### Which pressure gives CuSbSe2 (R3m) the volume per atom we want?

I want the volume per atom of CuSbSe2 (R3m) to come to 26.078 Å³, within 0.070 Å³, and I search for the pressure that achieves this with PBE calculations in VASP. Keep in mind that the calculations cover just 0, 0.5, 1 and 2 GPa. Values in between were not computed.

I start at 0 GPa and get 26.837 Å³.

The current result is too high. I use the fact that pressure lowers the volume per atom to choose the side, and run 1 GPa. The result is 26.105 Å³. That is close enough to 26.078 Å³, and the search ends.